The task: find the pressure at which NiRuSi4 (R-3m) has a lattice parameter a of 3.90 Å, give or take 0.01 Å. Each trial is a MACE-MPA-0 calculation run in MACE. For this exercise, a calculation can be done at 0, 3, 6 and 9 GPa, but not in between or beyond these values.

Our first try is at 6 GPa, and it comes out at 3.87 Å. With the result too low, we use a piece of physics: pressure usually shortens the lattice parameters. That puts the next setting at 3 GPa, and the calculation gives 3.90 Å. This meets the target of 3.90 Å within the tolerance, which took two runs in all.